**Search over biaxial strain in the (100) plane for a target volume per atom in Si7Ge (Amm2)**

For Si7Ge (Amm2), we searched for the biaxial strain in the (100) plane at which the volume per atom equals 19.684 Å³ to within 0.030 Å³, using LDA as implemented in CP2K 2026.2. Runs could be performed only at -1, -0.5, 0, +0.5 and +1 %.

The search begins at 0 %, with a result of 19.812 Å³.

At this point the value is too high. It is known that stretching a crystal usually gives it more volume. Following this, we chose -1 %, which gives 19.523 Å³.

A straight line through the last two runs reaches the target at about -0.44 %. The nearest available setting is -0.5 %, which gives 19.669 Å³.

This is within the tolerance of the target, and the search ends here.